At which pressure does the density of NbVC2 (P-6m2) reach 6.983 g/cm³, within 0.020 g/cm³? You answer this with PET-OMat-S calculations in UPET. Only the settings 0, 5, 10 and 15 GPa are available for runs.

The search begins at 0 GPa, which gives 6.660 g/cm³. The current value is too low. From physics we know that pressure raises the density, so 10 GPa is the sensible next choice. It yields 6.876 g/cm³. From a linear estimate, the target lies at about 15.0 GPa. You run the nearest setting, 15 GPa, which gives 6.978 g/cm³. With this result the search is complete.

Here are all the runs so far, listed in the order in which they were done.

```
pressure (GPa)  density (g/cm³)
0                         6.660
10                        6.876
15                        6.978
```